Which pressure brings the lattice parameter c of CuO (P4_2/mmc) to 5.2072 Å, within 0.0009 Å, can be answered with RPBE calculations in SIESTA 5.4.2, and that is what was done here. We can run the calculation at 0, 2, 4, 6 and 8 GPa and at no other setting.

Starting at 0 GPa, the calculation yields 5.2235 Å.

The value so far is too high, and since pressure usually shortens the lattice parameters, the next setting to try is 4 GPa, which gives 5.2127 Å.

A linear estimate from the last two results points to roughly 6.0 GPa. Running at 6 GPa, the nearest setting to that, gives 5.2072 Å.

That meets the target within the tolerance, so we can stop here.